The task is to find a crystal with a formation energy of −0.867 eV/atom, within 0.100 eV/atom, among 14 crystals of four elements. The formation energy of each candidate is computed separately with PBEsol in VASP 6.6.1. From earlier calculations, the candidates have the following mean nearest-neighbour distance:

| candidate | structure | mean nearest-neighbour distance (Å) |
|---|---|---|
| AgAu4PdSn2 | R3m | 2.814 |
| YScAl2N4 | R-3m | 2.164 |
| MgCdMo2O8 | P2 | 1.875 |
| Zn3Pb2SeS4 | Imm2 | 2.487 |
| Ti6AlInC2 | Pmma | 2.249 |
| BaSrV2O6 | Fm-3m | 2.093 |
| NbV2WS8 | Imm2 | 2.304 |
| Ta2Co3IrRu2 | C2/m | 2.635 |
| CsSn2PCl6 | P4/mmm | 2.883 |
| Lu2AlFeO6 | I4/m | 1.943 |
| La2YAlO6 | P3m1 | 2.211 |
| Na3BSeS2 | C2/c | 2.271 |
| AlBSbP | I2_12_12_1 | 2.187 |
| Al8Ni5Cu2Ru | Cmmm | 2.495 |

The choice is guided by a trend seen in earlier results for crystals of four elements: a larger mean nearest-neighbour distance mostly comes with a higher formation energy. A first calculation, for AgAu4PdSn2, yields a formation energy of −0.128 eV/atom. The result exceeds the target. We therefore choose Ta2Co3IrRu2, whose mean nearest-neighbour distance is smaller (2.635 Å), and obtain −0.269 eV/atom. The line through the two most recent results reaches the target near a mean nearest-neighbour distance of 1.876 Å. We take MgCdMo2O8 (1.875 Å) and obtain −2.083 eV/atom. Drawing a straight line through the last two points gives a target mean nearest-neighbour distance of about 2.384 Å. The candidate closest to this is NbV2WS8, with 2.304 Å. It yields −0.775 eV/atom. The result meets the target of −0.867 eV/atom, so this is the crystal that was looked for.